# Choosing the pressure that gives ZrRu (CsCl type) its target Fermi velocity

Which pressure gives ZrRu (CsCl type) a Fermi velocity of 6.70 ×10⁵ m/s, within 0.02 ×10⁵ m/s? Runs with PBE in VASP 6.6.1 settle this. Calculations can only be run at the following settings: 0, 2, 4, 6 and 8 GPa.

A first calculation at 8 GPa yields 7.03 ×10⁵ m/s. The first run, at the outermost setting, gave a value that is too high. With that, the search can only move in one direction. Next comes 4 GPa, with a result of 6.81 ×10⁵ m/s.

A straight line through the last two runs reaches the target at about 2.0 GPa. The nearest available setting is 2 GPa, which gives 6.70 ×10⁵ m/s. That is close enough to the target, so we stop here.